Crystals that contain oxygen screened for a target longitudinal speed of sound

Which of 13 crystals that contain oxygen has a longitudinal speed of sound of 5.93 km/s, within 0.10 km/s? The longitudinal speed of sound is calculated with PET-OMat-S in UPET 0.3.1, one candidate at a time. For reference, the volume per atom of each candidate, known from previous calculations, is tabulated here.

```
candidate	volume per atom (Å³)
VGaO4 (C2/m)	11.88
SnO2 (R32)	26.62
MgAl4CoO8 (F-43m)	9.76
BaHfAl2O6 (P4/mmm)	10.71
Ba2ZnTeO6 (Fm-3m)	14.10
SnO (rock salt)	16.77
TiMnO4 (Cmmm)	10.21
Li2CuMo2O8 (P-1)	11.17
CdNiSi2O6 (C2/c)	11.53
Ba2TaSbO6 (P4/mmm)	15.57
Ni4SiGeO8 (F-43m)	9.91
Li4VInO6 (Cm)	12.08
TaVMoO8 (P1)	13.81
```

For crystals that contain oxygen, a larger volume per atom has mostly been found together with a lower longitudinal speed of sound in earlier results. The next candidate was selected on this basis.

The search begins with Ba2ZnTeO6, which gives 5.18 km/s. Since the result is too low, VGaO4 follows, its volume per atom being smaller at 11.88 Å³. It gives 6.74 km/s. The target corresponds, by a straight line through the two latest results, to a volume per atom of about 13.03 Å³. TaVMoO8 is closest at 13.81 Å³. It gives 5.83 km/s. TaVMoO8 gives 5.83 km/s, which is accepted.